Sought is the crystal among 12 crystals that contain copper with a maximum zone-centre phonon frequency without LO shift of 254 cm⁻¹, within 10 cm⁻¹. The maximum zone-centre phonon frequency without LO shift is calculated one candidate at a time with PET-MAD-S 1.6 in UPET 0.3.1.

The candidates are listed with their known mean atomic mass.

| candidate | mean atomic mass (u) |
|---|---|
| CuAu2Sn3 (P6_3/mcm) | 135.60 |
| Al3Cu (Cu3Au type) | 36.12 |
| InCuAu (Imma) | 125.11 |
| Cu2SeC2SN2 (Pm) | 36.27 |
| ZrGa2Cu (P4/nmm) | 73.55 |
| CuAgRhIr (P3m1) | 116.64 |
| In2CuAuS4 (I-4) | 77.30 |
| CuIrGe2 (Pnnm) | 100.26 |
| Cu4SbAs (P4mm) | 75.14 |
| InCuTe2 (R-3m) | 108.39 |
| Be2InCuS4 (I-42m) | 40.58 |
| CuO (zinc blende) | 39.77 |

For crystals that contain copper, earlier calculations indicate that the maximum zone-centre phonon frequency without LO shift is mostly lower where the mean atomic mass is higher. Candidates are selected with this in mind.

First, Al3Cu is calculated. Its maximum zone-centre phonon frequency without LO shift is 364 cm⁻¹. Since the value is too high, Be2InCuS4 is calculated next for its higher mean atomic mass of 40.58 u. The result is 562 cm⁻¹. The result for Be2InCuS4 moved away from the target, against the rule of thumb, so the mean atomic mass is not all that counts. The search is continued. Since the value is too high, ZrGa2Cu is calculated next for its higher mean atomic mass of 73.55 u. The result is 252 cm⁻¹. The crystal sought is thus identified after three runs.